The question was which strain along [1-100] under uniaxial stress gave Sb2Te3 (R-3m) a mean nearest-neighbour distance of 3.0127 Å, within 0.0008 Å. It was answered with calculations using LDA in CP2K. The set of settings at which runs could be made was restricted to -1.6, -0.8, 0, +0.8 and +1.6 %.

The first run, at 0 %, gave 3.0270 Å. Because stretching a crystal usually moves its atoms apart, a result that was too high indicated which side to search next. The workflow ran -0.8 % and obtained 3.0198 Å.

A linear estimate from the last two runs put the target at about -1.59 %, so the next run was made at the nearest available setting, -1.6 %. It gave 3.0131 Å. With the result within the tolerance around the target of 3.0127 Å, the search was complete after three runs.

The table below lists every run described above, in the order in which it was carried out.

| strain (%) | mean nearest-neighbour distance (Å) |
|---|---|
| 0 | 3.0270 |
| -0.8 | 3.0198 |
| -1.6 | 3.0131 |